### Finding the right biaxial strain in the (11-20) plane for a chosen in-plane stress in CrAgSe2 (R3m)

The task is to find the biaxial strain in the (11-20) plane at which CrAgSe2 (R3m) has an in-plane stress of 3.4 GPa, within 0.4 GPa, using PBE calculations in GPAW 26.7.0. Here the choice is restricted: a run can be set up at -3, -1.5, +1.5 and +3 %, but nowhere else.

The search opens at −3 %, with a result of −3.8 GPa.
It is well established that more stretching needs more tensile stress. Given that the current value is too low, +1.5 % is the natural next choice, and it yields 1.7 GPa.
Drawing a straight line through the last two results points to roughly +2.9 %. The closest setting on offer, +3 %, yields 3.3 GPa.
This lands close enough to the target of 3.4 GPa, and the search stops there.